Which biaxial strain in the (111) plane brings the Fermi velocity of TaC (rock salt) to 10.124 ×10⁵ m/s within 0.005 ×10⁵ m/s? Runs with MS-B86bl in VASP 6.6.1 answer this. The available settings are -3.6, -2.4, -1.2 and 0 %. No other settings can be run.

First run: 0 %, giving 10.011 ×10⁵ m/s.

The first run used an end setting and gave a value that was too low. Only settings on one side remain. The next is -1.2 %, which gives 10.068 ×10⁵ m/s.

A straight line through the last two runs reaches the target near -2.4 %. The closest available setting is -2.4 %, which gives 10.108 ×10⁵ m/s.

The change was in the right direction but too small. A run further on, at -3.6 %, gives 10.133 ×10⁵ m/s.

No setting meets the target. -3.6 % and -2.4 % are neighbours, and the target of 10.124 ×10⁵ m/s lies between their results. Neither is within the tolerance. The closest is -3.6 %, with 10.133 ×10⁵ m/s. A straight line between the two reaches 10.124 ×10⁵ m/s at about -3.2 %.